Using PBEsol in GPAW, I searched for the biaxial strain in the (0001) plane at which Li3P (P6_3/mmc) has a band gap of 0.759 eV, with a tolerance of 0.007 eV. It should be said that runs could only be carried out at 0, +1, +2 and +3 %, and no intermediate settings were considered.

A first run was made at 0 %, and the result is 0.615 eV. The first run used the setting at one end of the available range, and the value it gave was too low. This meant that only the settings on one side of it were left to try, so the next run used +2 %, which gave 0.714 eV. A linear estimate from the last two runs puts the target at roughly +2.9 %, so the next run was at +3 %, the closest setting available. It gives 0.759 eV. Since this is within the tolerance, the search stopped at this point, having taken three runs.

The runs are set out below in the order they were done.

| strain (%) | band gap (eV) |
|---|---|
| 0 | 0.615 |
| 2 | 0.714 |
| 3 | 0.759 |